The task is to find, among 15 crystals of space group Imm2, a crystal whose effective electron mass is 0.26 mₑ. A deviation of 0.03 mₑ is allowed. The calculations use PBE in CP2K 2026.2, one crystal after another.

The table lists the band gap for each candidate. These values come from earlier calculations.

```
candidate     band gap (eV)
Sc2GeTe2S2             0.32
AlGaInP3               1.34
AlIn2AsP2              0.82
AlGa3InP5              1.36
ScTa2GaO8              2.33
Hf3Si3N8               1.34
CsKBa4As2Br4           1.10
LaYAl2O6               4.17
LaLuAl2O6              4.53
Al4GaAs5               1.37
Cd3TeSeS               0.42
Zr3Ge3N8               0.69
Si3Ge2O10              4.32
Si2N2O                 4.67
SrHfAl2O6              4.10
```

Among crystals of space group Imm2, a larger band gap mostly goes with a larger effective electron mass. This is known from earlier results, and it guides our choice.

1. The first candidate is LaYAl2O6. Its effective electron mass comes out as 0.73 mₑ.
2. The value is above the target. The next candidate should have a smaller band gap. We take ScTa2GaO8, whose band gap is 2.33 eV. The result is 0.64 mₑ.
3. Too high. We move to a smaller band gap and choose Cd3TeSeS (0.42 eV). This gives 0.06 mₑ.
4. Fit a straight line to the last two results. The target then lies at a band gap of roughly 1.08 eV. So we take CsKBa4As2Br4, whose band gap is 1.10 eV. It gives 0.29 mₑ.

This crystal meets the target of 0.26 mₑ. We stop after four runs.